**Biaxial strain in the (0001) plane and the maximum zone-centre phonon frequency without LO shift of HgZnTe2 (R3m)**

For HgZnTe2 (R3m), the question is which biaxial strain in the (0001) plane gives a maximum zone-centre phonon frequency without LO shift of 260.92 cm⁻¹ within 0.40 cm⁻¹. Each run is a Stillinger-Weber calculation in LAMMPS. The answer is limited to the computed settings, which are 0, +1, +2 and +3 %.

A first calculation at +1 % yields 263.53 cm⁻¹. This is too high, and one run does not show which way to go, so a second run is made at 0 %. It gives 265.80 cm⁻¹.

By linear estimate from the last two runs, the target lies near +2.1 %. The run at +2 %, the closest setting available, gives 260.72 cm⁻¹. This satisfies the tolerance. No more settings are tried.